### Tuning the minimum direct gap of CsPbCl3 (cubic perovskite) through the strain along [110] under uniaxial stress

The aim of this part is to find the strain along [110] under uniaxial stress at which the minimum direct gap of CsPbCl3 (cubic perovskite) reaches 2.41 eV, to within 0.01 eV, using r2SCAN calculations in VASP 6.6.1. Only the settings 0, +1, +2 and +3 % were available for the runs.

A first run was made at +3 % and gave 2.38 eV. A value below the target was obtained in the first run, which used a setting at one end of the range. The search is therefore continued on the one remaining side, with +1 %. The result is 2.44 eV. Drawing a straight line through the last two results, the target would be reached at about +2.0 %. The closest setting available is +2 %, and it gives 2.41 eV. As this falls within the allowed deviation from 2.41 eV, the search stopped here, having taken three runs in total.

The following table brings together each of these runs, listed in the order they were done.

| strain (%) | minimum direct gap (eV) |
|---|---|
| 3 | 2.38 |
| 1 | 2.44 |
| 2 | 2.41 |